At what pressure does the product of resistivity and mean free path of Cr (bcc) come to 5.707 ×10⁻¹⁶ Ω m², within 0.010 ×10⁻¹⁶ Ω m²? To find out, calculations were run with PBEsol in GPAW. Calculations are available only at the settings 0, 3, 6 and 9 GPa.

Starting at 0 GPa, the calculation produces 5.773 ×10⁻¹⁶ Ω m².

First run: extreme setting, value too high. Only the settings on one side remain, so 3 GPa comes next. Result: 5.700 ×10⁻¹⁶ Ω m². This is close enough to the target of 5.707 ×10⁻¹⁶ Ω m², and the search stops.